Searching films with (11-20) faces for a given surface energy

Which of 9 films with (11-20) faces has a surface energy of 0.474 J/m²? A deviation of up to 0.090 J/m² is accepted. The surface energy is computed with PBEsol in VASP, for one crystal after another. The table below gives the known mean nearest-neighbour distance of each candidate. The values are taken from earlier calculations.

| candidate | crystal structure | film | mean nearest-neighbour distance (Å) |
|---|---|---|---|
| AuPd(11-20) | WC type | 4.2 Å | 2.6714 |
| Sc2O3(11-20) | R-3 | 10.7 Å | 2.0238 |
| GaAlN2(11-20) | R-3m | 7.3 Å | 1.9797 |
| MgZnTe2(11-20) | R3m | 6.6 Å | 2.6353 |
| Ni2BiAs(11-20) | P-6m2 | 3.8 Å | 2.3588 |
| TaB2(11-20) | P6/mmm | 9.3 Å | 1.9778 |
| PdTeSe(11-20) | P3m1 | 7.9 Å | 2.5479 |
| Zr2Hf2CN3(11-20) | P-3m1 | 6.3 Å | 2.1385 |
| InAs(11-20) | wurtzite | 6.4 Å | 2.6235 |

Earlier results for films with (11-20) faces show that those with a larger mean nearest-neighbour distance mostly have a lower surface energy. This guides the choice of candidates.

Candidate one is PdTeSe(11-20). It yields 0.827 J/m².

The target is lower than this result. The next choice is MgZnTe2(11-20), whose mean nearest-neighbour distance is larger, at 2.6353 Å. It gives 0.352 J/m².

A straight line through the last two results puts the target at a mean nearest-neighbour distance of about 2.6129 Å. Among the remaining candidates, InAs(11-20) comes nearest, at 2.6235 Å. It gives 0.517 J/m².

This crystal meets the tolerance. The search among candidates is complete.